Matching a set minimum direct gap across crystals that contain tellurium

The question is which of 8 crystals that contain tellurium has a minimum direct gap of 1.09 eV, within 0.03 eV. The minimum direct gap is calculated for one candidate at a time with PBE in GPAW 26.7.0. Before these calculations, all structures were relaxed with r2SCAN+D3(BJ). Already known for all candidates is the mean atomic mass. It appears in the table.

\begin{tabular}{lrr}
\hline
candidate & structure & mean atomic mass (u) \\
\hline
Ga8Te4Se3S & P3m1 & 83.57 \\
Ga2In6Te3Se5 & Pm & 100.38 \\
Mo4Te3SeS4 & Pm & 81.15 \\
ZrGeTe4 & Cmc2\_1 & 112.38 \\
BiSbTe2Se & P2\_1/m & 132.98 \\
Bi2TeSe2 & R-3m & 140.70 \\
In4TeSe2S & Cm & 97.11 \\
Al8Te4Se3S & P3m1 & 62.20 \\
\hline
\end{tabular}

This search draws on earlier results for crystals that contain tellurium. In those, the minimum direct gap was mostly smaller when the mean atomic mass was higher. The next candidate is chosen accordingly.

For Ga8Te4Se3S, the first candidate, the minimum direct gap is 0.23 eV.

The target is higher. Hence Al8Te4Se3S is tried, whose mean atomic mass is lower at 62.20 u. Its value is 1.11 eV.

The calculation for Al8Te4Se3S gives 1.11 eV. That meets the target of 1.09 eV. The search took two runs.